Matching a target maximum zone-centre phonon frequency without LO shift within a set of crystals that contain zinc

For 12 crystals that contain zinc, the maximum zone-centre phonon frequency without LO shift is computed candidate by candidate with PET-MAD-S 1.6+D3(BJ) in UPET until one reaches 316 cm⁻¹ within 10 cm⁻¹.

The candidates and their known mean atomic mass:

```
candidate    structure  mean atomic mass (u)
Zn2AsBr             P2                  71.4
Zn2BrCl3          P3m1                  52.8
MgZnAsF          P-6m2                  45.9
MgZnPF           P-6m2                  34.9
ZnSnN2             R3m                  53.0
Zn2TeS            P3m1                  72.6
Zn5Hg2Te6Se       Imm2                 112.3
Zn3CdSeS3         P3m1                  60.5
CaZnAsI           P3m1                  76.8
ZnTe          wurtzite                  96.5
MgZnNF           P-6m2                  30.7
MgZnSe2          P-6m2                  61.9
```

Previous results for crystals that contain zinc establish a tendency for the maximum zone-centre phonon frequency without LO shift to be lower where the mean atomic mass is higher. The search makes use of this.

The search starts with ZnTe: 186 cm⁻¹. The last value lies below the target. Moving to a lower mean atomic mass, Zn2TeS (72.6 u) is calculated, and 299 cm⁻¹ is obtained. Linear estimate: mean atomic mass of about 69.0 u. Among the remaining candidates, Zn2AsBr (71.4 u) is nearest and yields 309 cm⁻¹. The crystal therefore matches the target of 316 cm⁻¹ within tolerance, after three runs.